This brief records a search for the biaxial strain in the (111) plane that brings the in-plane stress of WS3 (ReO3 type) to -1.13 GPa, to within 0.20 GPa, using PET-OMAD-S as implemented in UPET 0.3.1. Calculations are available only at the following settings: -2.4, -1.2, +1.2 and +2.4 %.

At +2.4 %, the initial calculation yields 2.28 GPa. At this stage the result is too high. It is known that more stretching needs more tensile stress. The search therefore moves to +1.2 %, where the value is 1.13 GPa. A straight line through the last two runs reaches the target at about -1.2 %. The nearest available setting, -1.2 %, gives -1.11 GPa. With this result inside the tolerance, the search stops.